At which biaxial strain in the (001) plane does the mean nearest-neighbour distance of AlCo (CsCl type) reach 2.440 Å, within 0.001 Å? Calculations with PET-OMAD-S in UPET 0.3.1 answer this. Settings other than -1.5, -1, -0.5 and 0 % are not available.

First run: 0 %, with 2.444 Å. The value so far is too high. Since stretching a crystal usually moves its atoms apart, the next setting is -0.5 %, which gives 2.440 Å. The target 2.440 Å is met within the tolerance, which ends the search after two runs.